Target density of Cd3Br4F2 (I4/mmm): scan over biaxial strain in the (001) plane

The task was to find the biaxial strain in the (001) plane at which the density of Cd3Br4F2 (I4/mmm) reached 4.155 g/cm³, within 0.009 g/cm³. This was answered with calculations using PBEsol in SIESTA 5.4.2. Runs could be carried out only at 0, +0.8, +1.6 and +2.4 %.

The first run, at 0 %, gave 4.277 g/cm³.

The value at that point was too high. Since stretching a crystal usually lowers its density, the next run used +1.6 %, which gave 4.154 g/cm³.

That result was close enough to 4.155 g/cm³, so the search stopped after two runs.